**Finding the pressure that gives ZnIn2SnO6 (P-6m2) a set volume per atom**

The task: find the pressure that gives ZnIn2SnO6 (P-6m2) a volume per atom of 11.698 Å³, within 0.050 Å³. We calculate with PET-OMAD-S in UPET. We restrict the search to the settings we can compute, which are 0, 5, 10 and 15 GPa.

The first run, at 10 GPa, gives 11.965 Å³. Here pressure lowers the volume per atom. Our result is too high, so 15 GPa is the sensible next step. It yields 11.680 Å³. The result is within the tolerance, so no further run is needed.